Screening crystals of three elements for a target band gap

Question: which of 9 crystals of three elements reaches a band gap of 4.8 eV, to within 0.1 eV? Candidates are run one after another with revPBE in GPAW 26.7.0. The structures used here come from an earlier relaxation with PBEsol.

Here is the mean atomic mass of every candidate, known beforehand:

| candidate | structure | mean atomic mass (u) |
|---|---|---|
| CuScO2 | P6_3/mmc | 35 |
| Hg2SeS | Cm | 128 |
| Si4GeSn | Imm2 | 51 |
| TaNbO5 | I4mm | 51 |
| ScAlO3 | R3c | 24 |
| ZnIn2S4 | spinel | 60 |
| InAuTe2 | P3m1 | 142 |
| ScBiO3 | cubic perovskite | 60 |
| Cd2As3I | C2/c | 96 |

Among crystals of three elements, a higher mean atomic mass has mostly gone with a smaller band gap in earlier results, and the search uses that as a guide. Starting with TaNbO5, we get 1.4 eV. That is too low, so next comes a crystal with a lower mean atomic mass: ScAlO3, at 24 u. It gives 4.8 eV. That matches the target of 4.8 eV, so the search ends here.